## Biaxial strain in its plane as a control on the band gap of CdSnSeS (single layer)

We ask at which biaxial strain in its plane the band gap of CdSnSeS (single layer) reaches 0.410 eV, within 0.030 eV, and answer this with PBEsol calculations in GPAW 26.7.0. No settings other than -1.6, -0.8, 0, +0.8 and +1.6 % were considered in the runs.

The first run, at 0 %, gives 0.599 eV. The value is too high, but with only one point the direction is unclear. A run at +1.6 % gives 0.812 eV. A linear estimate from the last two results places the target near -1.42 %. We therefore run at -1.6 %, the closest available setting, and obtain 0.215 eV. A straight line through the last two runs reaches the target at about -0.55 %. The nearest available setting is -0.8 %, which gives 0.422 eV. With the result now inside the tolerance, the search ends. It required four runs in all.